We seek, among 9 crystals of two elements, a crystal whose density is 11.5 g/cm³, to within 0.4 g/cm³. Candidates are calculated one after another with PBE in VASP 6.6.1.

We know the mean atomic mass of all candidates beforehand. It is given in the table.

| candidate | mean atomic mass (u) |
|---|---|
| ErBe (NiAs type) | 88.14 |
| Os2Bi (P4/nmm) | 196.48 |
| Si6Sn (F-43m) | 41.03 |
| NaH (zinc blende) | 12.00 |
| CrBr (rock salt) | 65.95 |
| Rh3Te (Cu3Au type) | 109.08 |
| Al3Ir (P6_3/mmc) | 68.29 |
| AgC2 (fluorite) | 43.96 |
| MgH4 (I4/mmm) | 5.67 |

The choice is guided by a trend seen in earlier results for crystals of two elements. In these, the density is mostly higher where the mean atomic mass is higher.

Starting with ErBe, we obtain 6.8 g/cm³. Since the value is too low, the next candidate should have a higher mean atomic mass. For Rh3Te (109.08 u), the result is 11.6 g/cm³. The result falls within the tolerance around the target. This crystal is therefore the one looked for, found after two runs.